Search over biaxial strain in the (110) plane for KLi2BN2 (I4/mmm). Target maximum zone-centre phonon frequency without LO shift: 1700 cm⁻¹ within 1 cm⁻¹. Each run is an LDA calculation in VASP 6.6.1. The choice is limited to 0, +0.5, +1 and +1.5 %. Runs at other settings are not possible.

The search starts at 0 %, which gives 1715 cm⁻¹. An extreme setting was used for the first run. The value it gave was too high. The search can only move one way from there. +0.5 % came next. It gave 1710 cm⁻¹.

By a straight line through the last two results, the target lies near +1.50 %. +1.5 % is the closest setting available. It yields 1700 cm⁻¹. The target was 1700 cm⁻¹. This result is within the tolerance. No further runs are needed.